We want to find, among 9 crystals of space group P4mm that contain fluorine, one whose volume per atom is 18.624 Å³ to within 0.200 Å³. Each candidate is calculated in turn with PBE+D3(BJ) in VASP.

For guidance, the table below gives the known mean atomic mass of each candidate.

```
candidate  mean atomic mass (u)
LiSbBr2F2                 54.42
ScCuBr2F2                 51.05
SrCa2SnF8                 36.54
ScCuCl2F2                 36.23
CuSbBr2F2                 63.85
AgSbBr2F2                 71.24
CuSbCl2F2                 49.03
Ca2CdSnF8                 38.60
CuSbI2F2                  79.52
```

For crystals of space group P4mm that contain fluorine, earlier results suggest that the mean atomic mass and the volume per atom mostly rise together, so those with a higher mean atomic mass tend to have a larger volume per atom. This guides the choice.

1. The search begins with AgSbBr2F2, at 21.126 Å³.
2. Because the result is too high, we choose ScCuBr2F2 next, whose mean atomic mass of 51.05 u is lower. Its value is 18.498 Å³.

This is the crystal we were looking for, so the search ends here, after two runs.